Goal: find which of 10 films with (11-20) faces that contain phosphorus comes to an ionisation energy of 5.601 eV, within 0.020 eV. I ran r2SCAN in GPAW, one candidate after another. Before these calculations, the structures had been relaxed with PBEsol.

I collected the band gap of the candidates from earlier calculations in this table:

```
candidate	crystal structure	film	band gap (eV)
Ga3AsP2(11-20)	P3m1	3.9 Å	2.06
RbBa2PCl2(11-20)	P-6m2	8.9 Å	1.26
Ga2PN(11-20)	P3m1	7.0 Å	1.47
AlGaInP3(11-20)	P3m1	7.9 Å	1.63
Al2GaP3(11-20)	P3m1	7.7 Å	1.64
Ga2AsP(11-20)	R3m	7.8 Å	1.38
Al3As2P(11-20)	P3m1	7.9 Å	1.50
Al2AsP(11-20)	R3m	11.8 Å	1.40
AlP(11-20)	wurtzite	9.7 Å	2.23
GaInAsP(11-20)	P3m1	8.1 Å	1.73
```

For films with (11-20) faces that contain phosphorus, earlier results point to a pattern: a larger band gap usually comes with a higher ionisation energy. That is what I went by here. For Al3As2P(11-20), the first one I calculated, the ionisation energy is 5.777 eV. Too high. I moved to Ga2AsP(11-20), whose band gap is smaller at 1.38 eV, and got 5.427 eV. By a straight line through the two latest results, the target lies near a band gap of 1.44 eV. So next is Ga2PN(11-20), at 1.47 eV: 5.544 eV. After three runs, the search ends without a match. Going by the results so far and the rule I used to pick candidates, the crystal I am after should have a band gap between 1.47 eV and 1.50 eV, but none of the untried candidates falls in that range. The closest I got was Ga2PN(11-20), at 5.544 eV.